### A crystal with a set refractive index at 589 nm among crystals that contain magnesium

Among 14 crystals that contain magnesium, one with a refractive index at 589 nm of 1.67, within 0.09, is sought. Each candidate gets a separate r2SCAN calculation in VASP. From earlier calculations, the candidates have the following band gaps:

| candidate | structure | band gap (eV) |
|---|---|---|
| Mg2C3 | Pnnm | 2.0 |
| Mg5CdO6 | P-6m2 | 2.2 |
| MgSe | rock salt | 2.4 |
| Mg2AsP7 | P1 | 0.7 |
| Mg4ZnHgO6 | P-3m1 | 1.5 |
| MgAs2P2 | P2_1/c | 0.4 |
| Mg2Zn3TeS4 | R3m | 0.7 |
| Mg2Cu2AsP | P-6m2 | 0.0 |
| MgSiO3 | R-3 | 7.1 |
| Mg3BN3 | P4/mmm | 0.6 |
| MgBeGe2P4 | I-4 | 1.5 |
| Mg4ZnCdO6 | P-3m1 | 2.8 |
| MgGe2SeS2 | I4/mmm | 0.7 |
| Mg2ZnAs2 | P3m1 | 1.0 |

For crystals that contain magnesium, earlier results show band gap and refractive index at 589 nm mostly moving in opposite directions. A larger band gap therefore points to a lower refractive index at 589 nm.

The first candidate is Mg2Cu2AsP, with a refractive index at 589 nm of 4.06. Since the result lies above the target, Mg4ZnCdO6 comes next, with a larger band gap of 2.8 eV. Its value is 1.92. This is too high, so the next candidate has a larger band gap: MgSiO3, at 7.1 eV. It gives 1.71. This crystal is the one sought, and the search ends.